The question is which of 14 crystals of three elements has a volume per atom of 8.701 Å³, within 0.700 Å³. The volume per atom is calculated with PBEsol in VASP 6.6.1, one candidate at a time. For all candidates, the mean atomic mass is known beforehand:

\begin{tabular}{lrr}
\hline
candidate & structure & mean atomic mass (u) \\
\hline
Cr5W2N7 & P-6m2 & 51.84 \\
YGaN2 & Pmc2\_1 & 46.66 \\
HfSi2N4 & Cc & 41.53 \\
Mg5Zn2O7 & R-3m & 26.02 \\
Cd6BiAs3 & R-3m & 110.82 \\
TiTa3Si2 & Fmm2 & 107.81 \\
Rb3CuO2 & P2\_1/c & 58.66 \\
Si3C3N8 & Pm & 16.60 \\
VGaPt2 & Heusler & 127.71 \\
CsCrBr3 & C2/m & 84.92 \\
LiBiS2 & P4/mmm & 70.01 \\
La4PS3 & Pm-3m & 85.35 \\
SiGe2Sn & Pm & 73.01 \\
KIn9Co2 & P6/mmm & 99.20 \\
\hline
\end{tabular}

The choice is guided by a trend seen in earlier results for crystals of three elements: a higher mean atomic mass mostly goes with a larger volume per atom.

For CsCrBr3, the first candidate, the calculation gives 30.562 Å³. Since the result is above the target, I picked Si3C3N8, with a lower mean atomic mass of 16.60 u, and got 8.182 Å³. It falls within the tolerance, so the crystal has been found.